We search 10 crystals of space group C2/m for one with a density of states near the Fermi level of 0.22 states/eV per atom, allowing 0.02 states/eV per atom either way. Each candidate is calculated on its own, with TPSS in VASP. Before these calculations, the crystal structures had been relaxed with a different method, r2SCAN. The table below lists the mean atomic mass of each candidate, which we already know.

```
candidate,mean atomic mass (u)
Hf4CdPt,170.24
Ta2Nb3N5,71.07
Nb2CN,52.96
HfW2Si6,79.41
Ti2W3Si4,84.40
Hf4ZnPt,162.40
NiCu5,62.74
Al6CuRu2,47.51
CdHg4Te3Se2,145.55
Cu5Pt,85.47
```

We can use a trend seen in earlier results for crystals of space group C2/m. Those with a higher mean atomic mass mostly have a higher density of states near the Fermi level, which tells us where to look.

We start with CdHg4Te3Se2. Its density of states near the Fermi level comes out as 0.44 states/eV per atom. That is too high, so next we try a crystal with a lower mean atomic mass: HfW2Si6, whose mean atomic mass is 79.41 u. It gives 0.22 states/eV per atom. This crystal matches the target of 0.22 states/eV per atom, so we are done after two runs.